## Density of CdCO3 (R-3c) versus biaxial strain in the (0001) plane: search for a target value

We search for the biaxial strain in the (0001) plane that brings the density of CdCO3 (R-3c) to 4.95 g/cm³, within 0.01 g/cm³, using PBEsol calculations in VASP 6.6.1. Only the settings 0, +1.5, +3 and +4.5 % are accessible to the calculations.

At 0 %, the first run yields 4.98 g/cm³.

Because stretching a crystal usually lowers its density, a value that is too high points to the next setting, +1.5 %. It gives 4.95 g/cm³. With the target of 4.95 g/cm³ met within tolerance, no further run is needed. The search took two runs.